# Tuning the volume per atom of IrRuSiGe (P4mm) through the biaxial strain in the (001) plane

To find the biaxial strain in the (001) plane at which IrRuSiGe (P4mm) attains a volume per atom of 13.803 Å³, within 0.010 Å³, we performed a series of PBE calculations with GPAW. Since runs are possible only at -1, -0.5, 0, +0.5 and +1 %, the answer is restricted to these values.

An initial calculation at +0.5 % yields 13.893 Å³.

It is known that stretching a crystal usually gives it more volume. As the current result was too high, this pointed to -0.5 % as the next setting, and the run there gave 13.767 Å³.

The straight line defined by the last two results crosses the target at approximately -0.21 %, so the next run was made at 0 %, the nearest available setting. It yields 13.832 Å³.

No available setting reached the target of 13.803 Å³ within the tolerance. Although it lies between the results for the adjacent settings -0.5 % and 0 %, both miss it, with 0 % coming closest at 13.832 Å³. A straight line between the two results would reach the target at about -0.22 %.